There are 13 films with (11-20) faces to choose from, and the target is an ionisation energy of 6.214 eV, within 0.200 eV. Each candidate gets its own HSEsol calculation in VASP 6.6.1. Structural relaxation was done beforehand, with LDA. The table below lists the band gap of each candidate, taken from earlier calculations.

```
candidate	crystal structure	film	band gap (eV)
ScAlCu2O4(11-20)	P-3m1	7.5 Å	3.02
CdHgSeS(11-20)	R3m	6.3 Å	2.06
NaYF4(11-20)	–	8 Å, Y at the surface	7.95
AlIn2Sb3(11-20)	P3m1	9.0 Å	1.26
Hg2TeSe(11-20)	P3m1	8.8 Å	1.44
ScAlN2(11-20)	R3m	9.7 Å	3.10
Cd2TeSe(11-20)	P3m1	8.8 Å	2.37
TlBiTeSe(11-20)	R3m	8.7 Å	1.22
Na2YTlF8(11-20)	–	8 Å, Tl at the surface	5.42
NaNbSeS(11-20)	P-6m2	8.5 Å	0.47
BP(11-20)	wurtzite	9.5 Å	1.86
Al2InSb3(11-20)	P3m1	6.6 Å	0.51
MgSnSeS(11-20)	R3m	5.9 Å	2.26
```

Earlier results for films with (11-20) faces show that those with a larger band gap mostly have a higher ionisation energy as well, which helps guide the choice.

The first candidate is Na2YTlF8(11-20), and its ionisation energy comes out as 9.206 eV. Above the target, then. Next in line is Hg2TeSe(11-20), chosen for its smaller band gap of 1.44 eV, and it gives 5.686 eV. A linear estimate aims at a band gap of about 2.04 eV, and CdHgSeS(11-20), at 2.06 eV, is the nearest candidate remaining. It gives 6.094 eV. This is the crystal the search was looking for, found after three runs.